Screening germanium-doped crystals for a chosen substitution energy

Which of 14 germanium-doped crystals has a substitution energy of 2.254 eV, within 0.200 eV? We calculate the substitution energy one candidate at a time with PBEsol in the unnamed plane-wave code.

For each candidate, the change in volume per atom is known from earlier calculations:

| candidate | crystal structure | defect | change in volume (%) |
|---|---|---|---|
| Cu2ZnSnS4 | I-42m | Ge-doped, cell of 32 atoms | 2.17 |
| LaNbO4 | I4_1/a | Ge-doped, cell of 48 atoms | -0.50 |
| CoNi3Si4 | Pm | Ge-doped, cell of 32 atoms | 0.69 |
| ZnS | zinc blende | Ge-doped, cell of 32 atoms | 2.29 |
| CdSiP2 | I-42d | Ge-doped, cell of 40 atoms | 0.14 |
| ZrO2 | P2_1/c | Ge-doped, cell of 24 atoms | 3.20 |
| Fe3Sn | P6_3/mmc | Ge-doped, cell of 24 atoms | -2.24 |
| Al4SbP3 | Cm | Ge-doped, cell of 32 atoms | 0.72 |
| CoSi2 | fluorite | Ge-doped, cell of 24 atoms | 3.92 |
| Mg2InAgTe4 | I-42m | Ge-doped, cell of 32 atoms | -0.41 |
| AlAu4 | R-3m | Ge-doped, cell of 35 atoms | 0.42 |
| TiTa2Si2 | P4/mbm | Ge-doped, cell of 30 atoms | 0.45 |
| AlFeCo2 | Heusler | Ge-doped, cell of 32 atoms | 0.19 |
| NiSb | NiAs type | Ge-doped, cell of 32 atoms | -1.23 |

We use a trend from earlier results for germanium-doped crystals: where the change in volume per atom is larger, the substitution energy is mostly higher.

1. The search begins with Ge-doped TiTa2Si2. The result is 0.632 eV.
2. Below target. Ge-doped Cu2ZnSnS4 has a larger change in volume per atom, 2.17 %, and gives 2.013 eV.
3. The linear estimate is a change in volume per atom of about 2.47 %. The closest remaining candidate is Ge-doped ZnS, at 2.29 %, which gives 2.245 eV.

This crystal is the one we were looking for.